**Screening oxygen vacancies in crystals that contain oxygen for a target defect formation energy**

We search 8 oxygen vacancies in crystals that contain oxygen for one with a defect formation energy of 6.3 eV to within 0.1 eV, computing each candidate in turn with r2SCAN in the unnamed code.

Previous calculations provide the following values of outward shift of the neighbours for the candidates:

```
candidate,crystal structure,defect,mean outward shift of neighbours (Å)
Ba2NbGaO6,P4/mmm,"O vacancy (next to 2 Ga), cell of 29 atoms",0.15
ZrHf3O8,Amm2,"O vacancy (site 4 of 6), cell of 23 atoms",-0.07
SiGeO4,I4_1md,"O vacancy (next to 2 Ge and 1 Si), cell of 47 atoms",-0.14
Li3AlGa2O6,Cm,"O vacancy (site 2 of 4), cell of 35 atoms",0.10
Ba2ZrSnO6,P4/mmm,"O vacancy (next to 2 Zr), cell of 29 atoms",-0.01
K2TaNbO6,Cm,"O vacancy (site 2 of 4), cell of 29 atoms",0.07
LuScB2O6,R-3,"O vacancy, cell of 39 atoms",-0.17
Ba2TiRuO6,P4/mmm,"O vacancy (next to 2 Ru), cell of 39 atoms",0.00
```

Among oxygen vacancies in crystals that contain oxygen, previous calculations indicate that those with a larger outward shift of the neighbours tend to have a lower defect formation energy. The search uses this trend.

The search begins with the O vacancy in Ba2ZrSnO6. Its calculated defect formation energy is 7.1 eV.

This is too high, so a crystal with a larger outward shift of the neighbours follows: the O vacancy in K2TaNbO6, with 0.07 Å. It gives 6.3 eV.

After two runs, this crystal is identified as the one sought.